Looking for the right band gap among crystals of space group F-43m

Among 12 crystals of space group F-43m, we calculate the band gap of one candidate at a time with r2SCAN in GPAW 26.7.0, looking for one within 0.200 eV of 2.260 eV. The atomic positions and cell shapes come from an earlier relaxation with PBEsol. The mean atomic mass of every candidate is already known:

```
candidate	mean atomic mass (u)
BaSrZrTiO6	46.0
Nb4AlTe8	109.2
SrLiHfBiO6	57.8
KBaHfNbO6	54.4
SiCO4	17.3
Ga2AsP	61.3
SrMgFeH6	19.3
ZnCr4FeS8	41.8
Mg4HfSiO8	30.8
AlCu2Ag	65.5
TaIrWMo	163.2
CrFeCoAg	68.7
```

For crystals of space group F-43m, earlier results show that mean atomic mass and band gap tend to move in opposite directions: a higher mean atomic mass mostly means a smaller band gap. We use this to pick the next candidate. The search begins with Ga2AsP, giving 1.476 eV. The value lies below the target. A crystal with a lower mean atomic mass should help, so BaSrZrTiO6 (46.0 u) is next, giving 2.889 eV. On a straight line through the last two results, the target falls at a mean atomic mass of about 52.8 u. So we try KBaHfNbO6, the closest one left at 54.4 u, and get 2.921 eV. KBaHfNbO6 breaks the rule of thumb. Its result lies further from the target, which shows that the mean atomic mass alone does not decide the outcome. To bring the value down, we pick a crystal with a higher mean atomic mass: SrLiHfBiO6, at 57.8 u. This gives 2.339 eV. So this is the crystal we set out to find, and it took four runs to get there.